I am looking for a crystal among 10 crystals of space group I-4 whose band gap is 1.1 eV, give or take 0.2 eV. Each candidate is calculated separately with PBEsol in ABINIT. For each candidate, the volume per atom is known from earlier calculations:

| candidate | volume per atom (Å³) |
|---|---|
| AlPO4 | 15.730 |
| ScSbO4 | 26.455 |
| Mg5Te4Se | 31.833 |
| Zn5Te4Se | 26.785 |
| HgAl2Se4 | 25.296 |
| SiGeO4 | 15.400 |
| ZnAu2GeTe4 | 29.385 |
| VAlSe4 | 25.141 |
| LiSiBO4 | 9.431 |
| CaIn2Te4 | 34.726 |

Earlier results for crystals of space group I-4 show that those with a larger volume per atom mostly have a smaller band gap. This relation guides the choice among the candidates.

For Mg5Te4Se, the first candidate, I get 2.3 eV. Since the result is above the target, I picked a crystal with a larger volume per atom: CaIn2Te4, at 34.726 Å³. It gives 1.1 eV. That is within tolerance of the target, so this is the crystal the search was for.